The question addressed was at what strain along a shortest lattice vector under uniaxial stress the band gap of MoS2 (single layer) would be 1.588 eV, with a tolerance of 0.006 eV. It was answered by a series of PBE calculations in VASP 6.6.1. Only the settings -0.5, 0, +0.5 and +1 % were accessible to the calculations.

The search began at 0 %, where the result was 1.677 eV. The result exceeded the target. With only one run, the direction of change was not yet known, so a further run was made at +1 %, which gave 1.590 eV. This value satisfied the tolerance set for the target, and the search finished after two runs in total.